For PtIr7 (Fmm2), the strain along [001] under uniaxial stress is sought at which a uniaxial stress of -9.04 GPa is obtained, with a tolerance of 1.00 GPa. All runs were carried out with PET-OMAD-S in UPET 0.3.1. Only the settings -3, -1.5, +1.5 and +3 % could be sampled in the runs.

Starting at -3 %, the calculation yields -17.82 GPa. Because more stretching needs more tensile stress, and the current value is too low, the search was moved to -1.5 %. There, -8.40 GPa was obtained. This result meets the target within the tolerance. The search was accordingly concluded, two runs having been made in all.